This search aimed to find, among 10 films that contain nitrogen, one whose electron affinity came within 0.1 eV of 3.1 eV. Each candidate was calculated in turn with MS2 using VASP. Prior to these calculations, PBEsol had been used to relax the crystal structures. Before the search, the band gap of every candidate was available from earlier work, and these values were tabulated as follows.

| candidate | crystal structure | film | band gap (eV) |
|---|---|---|---|
| AlGaPN(11-20) | P3m1 | 3.5 Å | 2.579 |
| Ge2SiN4(010) | P2_1/m | 7.6 Å | 1.168 |
| AlBN2(11-20) | P3m1 | 4.3 Å | 2.154 |
| BC2N(110) | P222_1 | 12.8 Å | 0.636 |
| B4PN3(010) | Cm | 4.1 Å | 1.955 |
| Ge15P2N18(0001) | – | 8 Å, P at the surface | 1.295 |
| Ge15Sb2N18(0001) | – | 8 Å, Sb at the surface | 0.839 |
| TaNO(100) | C2/m | 18.6 Å | 2.334 |
| Ge15As2N18(0001) | – | 8 Å, As at the surface | 1.221 |
| Ge3N4(0001) | – | 8 Å, N at the surface | 0.988 |

Among films that contain nitrogen, earlier results had shown that a larger band gap was mostly accompanied by a smaller electron affinity. I used this to choose the next candidate.

First, Ge2SiN4(010) was calculated, with a result of 4.9 eV.

The result was too high. A candidate with a larger band gap was therefore chosen, AlGaPN(11-20) at 2.579 eV, and it gave 3.1 eV.

This crystal met the target within the tolerance, which concluded the search after two runs.